The target is a minimum direct gap of 6.98 eV for H2C9S2I2N2 (P-1), within 0.03 eV, and the variable to adjust is the pressure. Each run was a calculation with M06-HF in VASP 6.6.1. Prior to the calculations reported here, each structure was relaxed with r2SCAN+rVV10. For this part of the report, the only settings that could be modelled were 0, 2, 4 and 6 GPa.

The search began with a run at 4 GPa, giving 6.81 eV. This is too low, and one run does not show which way to go, so a second run was made at 2 GPa. It gives 7.00 eV. Since this is within the tolerance, the search stopped at this point, having taken two runs.